The question is at which strain along [001] under uniaxial stress the uniaxial stress of WMo3 (P2/m) reaches -6.17 GPa, within 0.90 GPa. Calculations with r2SCAN in VASP answer it. Each run must use one of the settings -2.4, -1.2, +1.2 and +2.4 %.

Starting at -1.2 % gives a value of -4.45 GPa. It is known that more stretching needs more tensile stress. The value reached so far is too high. The next run therefore uses -2.4 %. Its result is -9.10 GPa. No available setting meets the target of -6.17 GPa. The two neighbouring settings -2.4 % and -1.2 % bracket it. Both results fall outside the tolerance. The nearest is -1.2 %, which gives -4.45 GPa. Linear interpolation puts the target near -1.6 %.